Screening point defects in crystals that contain selenium for a chosen change in volume per atom

Which of 10 point defects in crystals that contain selenium has a change in volume per atom of -0.46 %, within 0.10 %? To answer this, we calculate the change in volume per atom of one candidate after another with PBE+D3(BJ) in VASP 6.6.1.

The distance to the site's neighbours of each candidate is known from earlier calculations and is listed in the following table.

```
candidate    crystal structure                                                                defect  mean distance to neighbours (Å)
BiSb3Te3Se3                R3m                                            Cl-doped, cell of 30 atoms                           3.0879
TiSn3Se8                 P-3m1                                            Sb-doped, cell of 36 atoms                           2.7544
PtSn2Se2S4                P3m1                                                              12.5% Sb                           2.6316
WSeS                     P-3m1                                                                 25% P                           2.4299
ZrHf2Se3S3                P3m1                                             Y-doped, cell of 36 atoms                           2.7203
InSe                     P-6m2                                            Pb-doped, cell of 32 atoms                           2.8649
W2TeSe3                   P3m1                                                              8.33% As                           2.5421
Ga4Se3S                   P3m1                                             N-doped, cell of 32 atoms                           1.9615
Sb3TeSe2                 P-3m1                                             P-doped, cell of 48 atoms                           2.9457
TaWSe4                   P-6m2  Cl-doped, +0.5% biaxial strain in the (0001) plane, cell of 24 atoms                           2.4929
```

Earlier results for point defects in crystals that contain selenium show that those with a larger distance to the site's neighbours mostly have a larger change in volume per atom as well. This guides the choice of the next candidate. We begin with Cl-doped BiSb3Te3Se3, for which the calculation gives 0.72 %. Too high a value calls for a smaller distance to the site's neighbours. The next candidate is Sb-doped TiSn3Se8, at 2.7544 Å, and it yields 0.42 %. The result exceeds the target. We therefore turn to W2TeSe3 with 8.33% As, whose distance to the site's neighbours is smaller at 2.5421 Å, and obtain -0.81 %. A straight line through the last two results puts the target at a distance to the site's neighbours of about 2.6025 Å. Of the remaining candidates, PtSn2Se2S4 with 12.5% Sb comes nearest (2.6316 Å), and it gives -0.45 %. This meets the requirement, and the search is complete after four runs.